Question: at which biaxial strain in the (010) plane does the volume per atom of WMoN2 (Pmc2_1) reach 9.859 Å³, within 0.010 Å³? Calculations with WC in SIESTA are used to answer it. Only the following settings can be checked: -2.4, -1.6, -0.8 and 0 %.

At 0 %, the starting point, the result is 10.028 Å³.

So far the value is too high, and stretching a crystal usually gives it more volume. On that basis -1.6 % is next. Outcome: 9.860 Å³. Since this is within tolerance, the search ends after two runs.